To find a crystal among 12 crystals that contain fluorine whose minimum direct gap equals 6.44 eV within 0.20 eV, we calculated the minimum direct gap candidate by candidate using LDA in FLEUR. The crystal structures used in these calculations had been relaxed beforehand with r2SCAN.

The mean atomic mass of each candidate is already known and is listed in the following table.

| candidate | structure | mean atomic mass (u) |
|---|---|---|
| CsCdF3 | cubic perovskite | 60 |
| NaLiMg2F6 | Amm2 | 19 |
| CaF2 | Pnnm | 26 |
| MgF2 | rutile | 21 |
| PbF3 | Fm-3m | 66 |
| CaF2 | rutile | 26 |
| CaMgBiF | P4/nmm | 73 |
| KF | rock salt | 29 |
| CsF | rock salt | 76 |
| Pb2OF2 | Cmmm | 94 |
| SrCuTeF | P4/nmm | 74 |
| BaClF | P4/nmm | 64 |

Among crystals that contain fluorine, earlier results indicate that a higher mean atomic mass is mostly accompanied by a smaller minimum direct gap. This relation was used to select the next candidate.

The search started with NaLiMg2F6, whose minimum direct gap comes out as 6.90 eV. The value exceeds the target, and we therefore selected CaF2 (Pnnm), whose mean atomic mass of 26 u is higher. Its calculation gives 6.49 eV. Its value matches the target of 6.44 eV within the tolerance, so this is the crystal that was sought.